## MoS2 (P6_3/mmc): volume per atom as controlled by biaxial strain in the plane normal to [001]

The question addressed here is what biaxial strain in the plane normal to [001] gives MoS2 (P6_3/mmc) a volume per atom of 17.82 Å³, to within 0.04 Å³. Each step is a calculation with PBE+D3(BJ), carried out in the unnamed plane-wave code. The available settings are limited to 0, +0.6, +1.2, +1.8, +2.4 and +3 %.

Run 1 is at 0 % and gives 17.31 Å³.

The current value is too low, and stretching a crystal usually gives it more volume. The search therefore continued with +1.2 %, which produced 17.65 Å³.

On a straight-line estimate the target falls at about +1.80 %, so the next run is at the nearest setting, +1.8 %. It gives 17.83 Å³.

As this is close enough to the target of 17.82 Å³, no further runs were needed.